Question: which biaxial strain in the (100) plane gives Ga2O3 (C2/m) an in-plane stress of -6.321 GPa, to within 0.600 GPa? Runs with VASP 6.6.1 at the PBEsol level settle it. No setting other than -2.4, -1.2, +1.2 and +2.4 % can be run.

The first run, at +2.4 %, gives 5.327 GPa. So far the result is too high, and more stretching needs more tensile stress. The search therefore moves to -1.2 %, with -2.911 GPa. A straight line through the last two runs reaches the target near -2.7 %. The nearest available setting, -2.4 %, gives -5.987 GPa. The result is within tolerance, which ends the search after three runs.